The aim is to find the pressure at which the net spin moment per atom of VMnSbAs (P3m1) reaches 0.81 μB, within 0.01 μB. Calculations with PBEsol in FLEUR MaX-R8.1 are used to answer this. At settings other than 0, 2, 4 and 6 GPa, no runs could be done.

We start at 0 GPa, which gives 0.89 μB. With the first run at the limit of the range and its value too high, only the settings on the far side were left to try. 4 GPa came next and gave 0.80 μB. The result lies close enough to 0.81 μB to count as a match, and the search stopped here.